Using PET-OMat-S in UPET 0.3.1, candidates from 8 crystals that contain sulfur are calculated one after another until one has a Debye temperature of 242 K, within 3 K.

The table lists the volume per atom of every candidate, taken from earlier calculations.

```
candidate     structure  volume per atom (Å³)
Cd3PbSe2S2           Pm                  30.4
Cd4HgSe4S           R3m                  29.3
Zn3Cd2TeS4          R3m                  24.2
Sn8Te4SeS3         R-3m                  29.1
In2CuAgSe2S2        P-4                  25.2
MgZnCd6Se5S3         Cm                  27.3
In2SeS           Pmn2_1                  27.9
CaTi2S4            Imma                  21.5
```

Among crystals that contain sulfur, a larger volume per atom has mostly gone with a lower Debye temperature in earlier results, and the choice follows this.

The search starts with Cd4HgSe4S, which gives 178 K.

To bring the value up, MgZnCd6Se5S3 follows, whose volume per atom of 27.3 Å³ is smaller. Result: 210 K.

On a straight line through the last two points, the target lies near a volume per atom of 25.3 Å³. In2CuAgSe2S2 (25.2 Å³) is nearest and yields 215 K.

That is too low, so a crystal with a smaller volume per atom is next: Zn3Cd2TeS4, at 24.2 Å³. It gives 244 K.

This is the crystal that was sought, and the search ends.